The aim is to find the share of Ca replaced by Pb that brings the density of CaF2 (fluorite) to 4.7 g/cm³, with a tolerance of 0.2 g/cm³. Runs were done with PET-MAD-S 1.6 in UPET. Apart from 0, 25, 50, 75 and 100 %, no settings are accessible to the runs.

At 100 %, a value of 7.8 g/cm³ is obtained. A result that is too high at the edge of the range leaves only one direction open. Accordingly, 50 % was chosen next, giving 5.8 g/cm³. A linear estimate from the last two runs puts the target at about 23 %. The closest setting available, 25 %, was used and gives 4.6 g/cm³. This falls within the tolerance, so the search is complete after three runs.